# Tuning the mean nearest-neighbour distance of YScSb4 (Amm2) by pressure

The search concerns YScSb4 (Amm2) and asks which pressure brings its mean nearest-neighbour distance to 3.1074 Å, within 0.0010 Å. The answer is obtained from PET-OMat-S calculations in UPET. Calculations are available only at 0, 0.5, 1 and 1.5 GPa.

At 0 GPa, the starting point, the calculation gives 3.1205 Å. Pressure usually brings the atoms closer together, as is known. As the value so far is too high, the search continues with 0.5 GPa, which produces 3.1136 Å. A linear estimate from the last two runs places the target at about 0.95 GPa. The run is made at 1 GPa, the nearest available setting, and gives 3.1071 Å. This lies within the tolerance, and no further runs are required.